Finding a crystal with a set density among crystals of space group Cm

The search covers 14 crystals of space group Cm, looking for a density of 4.71 g/cm³ within 0.09 g/cm³. I calculated the density for one candidate at a time, with r2SCAN in the unnamed plane-wave code.

The table below gives the mean atomic mass of each candidate, which was known in advance.

```
candidate    mean atomic mass (u)
Si5SnC2                      35.4
In8PN7                       65.5
In5Bi2AsP2                  112.9
Pb4Se5S3                    110.0
YGa3N4                       44.3
Cd6Te3Se2S                  103.9
SiGe6C5                      43.7
AlGa3Sb2P2                   67.7
SrCa5Li3Pt3                  74.5
GeSnPb3                     162.6
Ga4SbAsP2                    67.2
Y5ScAs3Te3                   91.4
Zn2PbTe2Se                  112.0
ZnCd2TeSe2                   96.0
```

Earlier results for crystals of space group Cm show that those with a higher mean atomic mass mostly have a higher density. That gives a sensible way to choose which candidate to try.

1. I started with In8PN7, which gives 6.52 g/cm³.
2. The value is too high. Going to a lower mean atomic mass leads to Si5SnC2 at 35.4 u, which gives 3.86 g/cm³.
3. Drawing a straight line through the last two points, the target should lie near a mean atomic mass of 45.0 u. The closest remaining candidate is YGa3N4 at 44.3 u, which gives 5.66 g/cm³.
4. A straight line through the last two results puts the target at a mean atomic mass of about 39.6 u. Of the crystals left, SiGe6C5 comes nearest (43.7 u), and it gives 5.43 g/cm³.

So the search ends here with no hit. It is worth seeing how that conclusion is reached. The results and the guiding rule together say the wanted crystal should have a mean atomic mass between 35.4 u and 43.7 u, and when I checked the candidates we had not run yet, none of them fell between those values. The closest result was SiGe6C5's, at 5.43 g/cm³.